The aim was a lattice parameter c of 3.68 Å for Mg2C3 (Pnnm), to within 0.01 Å, by adjusting the pressure. The calculations used PET-OMat-S in UPET. The available settings are limited to 0, 3, 6 and 12 GPa, so the answer has to be taken from among these.

At 12 GPa, the calculation gives 3.53 Å. Because pressure usually shortens the lattice parameters, and the current value is too low, the appropriate next step is 3 GPa. The run there gives 3.68 Å. This lies within the tolerance, so the search ends here.